The aim is a density of 6.894 g/cm³ for CeO2 (fluorite), within 0.010 g/cm³, by changing the biaxial strain in the (111) plane. Each setting was calculated with SevenNet-0, using SevenNet. Keep in mind that we can only run the calculations at -2, -1, 0, +1 and +2 %, so the answer has to be one of those settings.

Starting at 0 %, the value is 7.004 g/cm³. The current result is too high, and stretching a crystal usually lowers its density. Putting those two together, the next setting to try was +2 %. It gave 6.895 g/cm³. At +2 % the result is 6.895 g/cm³, which is within range of 6.894 g/cm³. So the search ends here, after two runs.